## Search over pressure for a given minimum direct gap of Sr2ZnMoO6 (Fm-3m)

For Sr2ZnMoO6 (Fm-3m), the minimum direct gap depends on the pressure. Runs with HSE06@PBE in GPAW 26.7.0 find the pressure that gives 4.18 eV, within 0.01 eV. The structures used here come from a relaxation with PBE. That step came first. Only the settings 0, 2.5, 5 and 7.5 GPa can be computed.

The first run, at 0 GPa, gives 4.09 eV. The first run used a setting at one end of the range. Its value was too low. Only settings on one side remain. The next run uses 5 GPa. It gives 4.15 eV. The last two runs define a straight line. It meets the target near 7.5 GPa. The closest setting is 7.5 GPa, which gives 4.19 eV. The result is close enough to the target. No further run is needed.